Finding the share of Pb replaced by Cd that gives PbS (rock salt) a chosen mean nearest-neighbour distance

Let me now determine at which share of Pb replaced by Cd the mean nearest-neighbour distance of PbS (rock salt) equals 2.932 Å to within 0.010 Å. I calculate it with HSE06, running the unnamed code. Runs are possible at 0, 25, 50, 75 and 100 %, and at no other settings.

I begin at 75 %, which gives 2.797 Å. This falls short of the target. To see which way the value moves, I add a run at 100 % and get 2.727 Å. If the value changed linearly, the target would be reached at about 27 %. The closest available setting is 25 %. It gives 2.928 Å. The result lies within the tolerance of the target, so I am done after three runs.